# Target mean nearest-neighbour distance search in crystals that contain lanthanum

Using VASP 6.6.1 with PBE, candidates from 9 crystals that contain lanthanum are calculated one by one until one has a mean nearest-neighbour distance of 1.964 Å within 0.030 Å. Already known for every candidate is its mean atomic mass, given here.

```
candidate   structure  mean atomic mass (u)
Ca2LaIrO6         R-3                 50.73
LaYNb2O8           C2                 45.13
LaLuS3         P2_1/m                 82.01
LaBO3          P2_1/m                 39.54
KLaIrO4          I4mm                 62.03
La2Al8Ru       P4/mmm                 54.07
La2AlBiO6         R-3                 60.98
BaLaAl2Ge2       Pmm2                 79.24
LaNi5          P6/mmm                 72.06
```

Guiding the choice is a trend from earlier results for crystals that contain lanthanum: those with a higher mean atomic mass mostly have a larger mean nearest-neighbour distance.

With LaBO3 as the starting point, the result is 1.587 Å. Below target, so the search moves to a higher mean atomic mass: Ca2LaIrO6 at 50.73 u gives 2.110 Å. From the last two results, a straight line points to a mean atomic mass near 47.61 u. Running LaYNb2O8, at 45.13 u, gives 1.970 Å. The search ends here, after three runs: this crystal meets the target, 1.964 Å.